The question here is at which pressure the lattice parameter b of Cu3AuSn4 (P2/m) reaches 4.2372 Å, within 0.0040 Å. We answer it with PBE calculations in SIESTA. Only the settings 0, 1.5, 3 and 4.5 GPa were available for the runs.

At 0 GPa, the starting point, the result is 4.2557 Å. Because pressure usually shortens the lattice parameters, a result that is too high tells us which side of the range to try next. We therefore choose 3 GPa and obtain 4.2237 Å. From a straight line through the latest two values, the target falls at roughly 1.7 GPa. Running the nearest setting, 1.5 GPa, gives 4.2365 Å. Since this matches the target of 4.2372 Å within the tolerance, no further runs are needed.

The complete set of runs, in order of execution, is given in the table that follows.

```
pressure (GPa),b (Å)
0,4.2557
3,4.2237
1.5,4.2365
```